Which biaxial strain in the (10-10) plane gives GaAs (wurtzite) the wanted volume per atom

For GaAs (wurtzite), we vary the biaxial strain in the (10-10) plane and calculate the volume per atom with PBEsol in the unnamed code until it meets 21.989 Å³, within 0.070 Å³. The search is limited to the settings -2, -1, 0, +1 and +2 %.

The first run, at +1 %, gives 22.969 Å³. The value so far is too high. Since stretching a crystal usually gives it more volume, the search moves to −1 %, which gives 22.315 Å³. A linear estimate from the last two runs puts the target near −2.0 %. We run at −2 %, the closest available setting, and obtain 22.001 Å³. This lies within the tolerance of the target, so the search ends here.